Determination of the biaxial strain in the (001) plane yielding a specified strain normal to the plane for HfSnSeS3 (Cm)

The question is at which biaxial strain in the (001) plane the strain normal to the plane of HfSnSeS3 (Cm) comes to 1.4 %, within 0.1 %. It was answered by calculations with rev-vdW-DF2 using CP2K 2026.2. Calculations can be performed only at the following settings: -2, -1, +1 and +2 %.

The first run, at +1 %, gave -0.6 %. Because a crystal that is stretched in a plane usually gets thinner across it, a value that is too low indicates on which side the next setting should lie. Accordingly, -2 % was tried, with a result of 1.3 %. The target of 1.4 % was thus met within the tolerance, and no further runs were made.